Finding a crystal with a set transverse speed of sound among crystals of space group Cm

Which of 11 crystals of space group Cm had a transverse speed of sound of 2.31 km/s, within 0.03 km/s? We calculated one candidate after another with Stillinger-Weber in LAMMPS. The table below lists the mean nearest-neighbour distance of each candidate from earlier calculations.

```json
[
  {"candidate": "Cd3HgTeS3", "mean nearest-neighbour distance (Å)": 2.56},
  {"candidate": "Cd7Te5SeS", "mean nearest-neighbour distance (Å)": 2.69},
  {"candidate": "Zn3Cd5Te2Se2S4", "mean nearest-neighbour distance (Å)": 2.48},
  {"candidate": "ZnCd4Se3S2", "mean nearest-neighbour distance (Å)": 2.50},
  {"candidate": "Zn2CdTe2Se", "mean nearest-neighbour distance (Å)": 2.56},
  {"candidate": "Zn4Te3S", "mean nearest-neighbour distance (Å)": 2.50},
  {"candidate": "Zn4CdSeS4", "mean nearest-neighbour distance (Å)": 2.38},
  {"candidate": "ZnHg5Te3Se3", "mean nearest-neighbour distance (Å)": 2.64},
  {"candidate": "Zn3HgTe4", "mean nearest-neighbour distance (Å)": 2.66},
  {"candidate": "Zn5CdTe3Se3", "mean nearest-neighbour distance (Å)": 2.52},
  {"candidate": "Zn2Cd2TeSe3", "mean nearest-neighbour distance (Å)": 2.54}
]
```

Earlier results for crystals of space group Cm showed that those with a larger mean nearest-neighbour distance mostly had a lower transverse speed of sound, and this guided the choice. The search began with Zn4CdSeS4, at 2.65 km/s. The value exceeded the target, so we moved to a larger mean nearest-neighbour distance and took Zn3Cd5Te2Se2S4 (2.48 Å), which gave 2.51 km/s. A straight line through the last two results put the target at a mean nearest-neighbour distance of about 2.62 Å. Of those left, ZnHg5Te3Se3 came nearest, at 2.64 Å, and gave 1.50 km/s. The value fell short of the target, so we moved to a smaller mean nearest-neighbour distance and took Zn4Te3S (2.50 Å), which gave 2.31 km/s. This was the crystal being looked for, and the search ended there.